## Finding a crystal with a chosen maximum zone-centre phonon frequency without LO shift among crystals that contain sulfur

Using PBEsol in VASP 6.6.1, we calculate the maximum zone-centre phonon frequency without LO shift of 11 crystals that contain sulfur, one at a time, until we find one at 336.75 cm⁻¹ within 10.00 cm⁻¹.

Here is the mean atomic mass of each candidate, known before the search begins.

| candidate | structure | mean atomic mass (u) |
|---|---|---|
| Cd2TeS | R3m | 96.12 |
| Zn3CdS4 | Cm | 54.60 |
| ZnPbS2 | R-3m | 84.17 |
| Cd5Te2SeS2 | R3m | 96.03 |
| Mg3Cd3SeS5 | P3m1 | 54.12 |
| Be2HgS3 | P3m1 | 52.47 |
| Sn2Se3S | Fmm2 | 84.40 |
| TeSO6 | R-3 | 31.96 |
| HgPb2TeS2 | P3m1 | 134.45 |
| Ge2SnS3 | P3m1 | 60.02 |
| IrSbS | P2_13 | 115.35 |

When choosing among crystals that contain sulfur, it helps that a higher mean atomic mass has mostly gone with a lower maximum zone-centre phonon frequency without LO shift in earlier results for such crystals. We let this guide the search.

We begin with Cd2TeS, which gives 258.42 cm⁻¹.

The result is below the target. We therefore move to a lower mean atomic mass and try ZnPbS2 (84.17 u), which gives 269.46 cm⁻¹.

Too low. The next candidate should have a lower mean atomic mass, so we pick Ge2SnS3, with 60.02 u, and get 253.56 cm⁻¹.

Here the rule of thumb did not hold, since Ge2SnS3 moved the result away from the target. The mean atomic mass is only part of the picture, and the search continues. We are too low, which points to a crystal with a lower mean atomic mass. With 52.47 u, Be2HgS3 fits, and it gives 628.37 cm⁻¹.

Drawing a straight line through the last two results, we expect the target near a mean atomic mass of 58.34 u. The closest remaining candidate is Zn3CdS4, at 54.60 u, which gives 329.46 cm⁻¹.

That makes this crystal the one we wanted, and the search is done.